The search covers 8 crystals of space group R-3m that contain fluorine. Target: a transverse speed of sound of 2.147 km/s, within 0.020 km/s. Each candidate is calculated in turn, with PBE in GPAW.

Each candidate's mean atomic mass is listed below. No calculation is needed for it.

```
candidate	mean atomic mass (u)
BaPbF4	70.09
CaPbF4	53.88
CsNaF2	48.47
SrPbF4	61.80
Cs2HF	71.46
NaYF4	31.31
NaInF4	35.63
CsRbF2	64.09
```

The choice is guided by earlier results for crystals of space group R-3m that contain fluorine. There, a higher mean atomic mass usually means a lower transverse speed of sound.

First up: SrPbF4, with a calculated transverse speed of sound of 2.097 km/s. That is too low. The next candidate has a lower mean atomic mass: CaPbF4, at 53.88 u. It gives 2.133 km/s. This crystal meets the target of 2.147 km/s. The search stops.